### A worked example: biaxial strain in the (001) plane and the volume per atom of Nb3W2Mo2 (Fmm2)

For Nb3W2Mo2 (Fmm2), we look for the biaxial strain in the (001) plane that gives a volume per atom of 16.68 Å³ (within 0.02 Å³). Calculations with r2SCAN in VASP will tell us. The answer must come from the settings we can actually run. Those are 0, +0.75, +1.5 and +2.25 %, and only those.

We begin with a run at +1.5 %. It returns 16.87 Å³. Physics tells us that stretching a crystal usually gives it more volume. The value is too high, so we step to 0 %. The result is 16.67 Å³. This is close enough to the target of 16.68 Å³. We stop here.